### Finding the biaxial strain in the (001) plane that gives In6Sn (C2/m) the wanted in-plane stress

We want to find the biaxial strain in the (001) plane at which In6Sn (C2/m) has an in-plane stress of -1.407 GPa, within 0.100 GPa. The runs are done with PBEsol in VASP. Keep in mind that calculations are available only at -1.5, -0.75, +0.75 and +1.5 %, so the answer has to be one of these settings.

Starting at +0.75 %, we find 0.623 GPa. So far the result is too high. Recall that more stretching needs more tensile stress. Following that, we try -0.75 % next and obtain -0.708 GPa. Drawing a straight line through the last two results, we expect the target at about -1.54 %. The nearest setting we can use is -1.5 %, and it gives -1.466 GPa. That is close enough to the target of -1.407 GPa, and the search ends after three runs.